This section searches 8 crystals of space group Cm that contain phosphorus for a formation energy of -0.137 eV/atom within 0.008 eV/atom, calculating one candidate after another with MACE-MPA-0 in MACE. The table lists the volume per atom of each candidate as obtained in earlier calculations.

\begin{tabular}{lr}
\hline
candidate & volume per atom (Å³) \\
\hline
Al4Sb2AsP & 25.5 \\
Al8In2Sb4AsP5 & 25.2 \\
GaIn4Sb4P & 32.6 \\
Ga3SbPN & 19.7 \\
In4Sb2AsP & 32.0 \\
Ga4Sb2AsP & 25.7 \\
Ga3InAs2P2 & 23.6 \\
TaNbAs3P & 17.7 \\
\hline
\end{tabular}

For crystals of space group Cm that contain phosphorus, earlier results indicate that the formation energy is mostly higher where the volume per atom is larger. The search uses this as a guide.

1. Run 1: Al4Sb2AsP, -0.323 eV/atom.
2. Too low. Next: GaIn4Sb4P, with a larger volume per atom (32.6 Å³). Result: -0.137 eV/atom.

This is the crystal sought. The search is complete after two runs.